## Setting the transverse strain of CdPbTe2 (R-3m) by variation of strain along [0001] under uniaxial stress

The aim is to find the strain along [0001] under uniaxial stress that brings the transverse strain of CdPbTe2 (R-3m) to -0.8 %, within a tolerance of 0.1 %. The calculations are carried out with r2SCAN in VASP. Calculations could be carried out only at the following settings: -2.4, -1.2, +1.2 and +2.4 %.

The series began at -2.4 %, with a result of 0.8 %. Given that a crystal that is stretched in one direction usually shrinks across it, a value that is too high indicates on which side the next setting should lie. Accordingly, -1.2 % was chosen and gave 0.4 %. A linear estimate from the last two results places the target near +2.4 %. The run at +2.4 %, the closest setting available, gave -0.8 %. The result agrees with the target of -0.8 % within the tolerance, so no further runs are needed. The search took three runs.